This search concerns Si3Ge3N8 (R-3m). We want the strain along [1-100] under uniaxial stress at which its mean nearest-neighbour distance is 1.860 Å, within 0.001 Å. All runs use PET-OMat-S in UPET. The available settings are 0, +1.2, +2.4 and +3.6 %. No other values can be used.

We start at +1.2 %. The result is 1.853 Å. The current value is too low. Because stretching a crystal usually moves its atoms apart, the next setting is +3.6 %. This run gives 1.860 Å. This is within the tolerance, so the search ends.